We determine the pressure at which the minimum direct gap of GaAlN2 (Pmn2_1) reaches 4.50 eV to within 0.02 eV, using HSE06@PBE calculations performed with GPAW. The crystal structures entering these calculations had been optimized with PBEsol. The available runs are restricted to settings of 0, 2, 4 and 6 GPa.

At 0 GPa, the first result is 4.28 eV. A result that is too low at the outermost setting leaves only one direction open. The subsequent run therefore used 2 GPa, for which the value was 4.37 eV.

From a linear estimate through the last two points, the target is expected near 4.9 GPa. We therefore run at 4 GPa, the closest available setting, and obtain 4.45 eV. A linear estimate from the last two runs gives about 5.2 GPa. The nearest setting that can be used is 6 GPa, yielding 4.53 eV. The search concludes without a suitable setting. Between the neighbouring settings 4 GPa and 6 GPa the result passes through the target of 4.50 eV, yet neither value is within the tolerance. Of the two, 6 GPa comes closest, with 4.53 eV, and a linear estimate places the target at roughly 5.2 GPa.